**The pressure at which ZnPb2N2 (I4/mmm) reaches a given lattice parameter a**

For ZnPb2N2 (I4/mmm), which pressure gives a lattice parameter a of 3.6982 Å, within 0.0100 Å? Each run is a PET-OMAD-S calculation in UPET 0.3.1. Only the following settings are available: 0, 2.5, 5 and 10 GPa.

Start at 0 GPa. Result: 3.9173 Å. Because pressure usually shortens the lattice parameters and the current value is too high, the next setting to try is 5 GPa. This yields 3.7917 Å. By a linear estimate the target lies near 8.7 GPa. The nearest setting available is 10 GPa. Result: 3.6962 Å. This lies within the tolerance. The search ends.

The table lists all runs described above, in the order they were made.

```json
[
  {"pressure (GPa)": 0, "a (Å)": 3.9173},
  {"pressure (GPa)": 5, "a (Å)": 3.7917},
  {"pressure (GPa)": 10, "a (Å)": 3.6962}
]
```